Our task is to find the pressure for which the volume per atom of AuSbO2 (R-3m) comes to 17.10 Å³, allowing a deviation of 0.09 Å³. The calculations are done with MACE-MPA-0 in MACE. Runs were not possible at arbitrary settings. We could use 0, 2.5, 5 and 10 GPa and no others.

We begin at 10 GPa and obtain 15.85 Å³. The result so far is too low. Since pressure lowers the volume per atom, the next setting should lie on the side that corrects this, so we ran 2.5 GPa, which gave 17.09 Å³. This meets the target within the tolerance, and the search stops here. All together, two runs were made.